## Screening crystals that contain bismuth by formation energy

The task is to find which of 12 crystals that contain bismuth has a formation energy of -0.263 eV/atom, to within 0.020 eV/atom. We work through the candidates one by one. The calculations use LDA in SIESTA 5.4.2. Below is the known mean atomic mass for each candidate.

| candidate | structure | mean atomic mass (u) |
|---|---|---|
| FeBi2Se4 | R-3m | 113 |
| BiSbTe2Se | Pm | 133 |
| BiSbTeSe2 | P2/m | 123 |
| BiSbSe3 | Immm | 114 |
| BiAsTe2Se | R3m | 124 |
| In2NiBi2 | I4mm | 141 |
| GeSnBi2Se5 | R3m | 112 |
| Li2BiSbTe4 | Pmma | 107 |
| GeBi2Sb2Te7 | P-3m1 | 136 |
| Bi2Te3 | R-3m | 160 |
| NbBiSe4 | Pmn2_1 | 103 |
| NbBi2SbF2 | P-6m2 | 112 |

The choice was guided by earlier results for crystals that contain bismuth. In that group, those with a higher mean atomic mass mostly have a higher formation energy. First we calculate BiSbTe2Se. It gives -0.217 eV/atom. That value is too high. We move to a lower mean atomic mass and take BiSbTeSe2, whose mean atomic mass is 123 u. The result is -0.263 eV/atom. The target is met by BiSbTeSe2, at -0.263 eV/atom. In total we made two runs.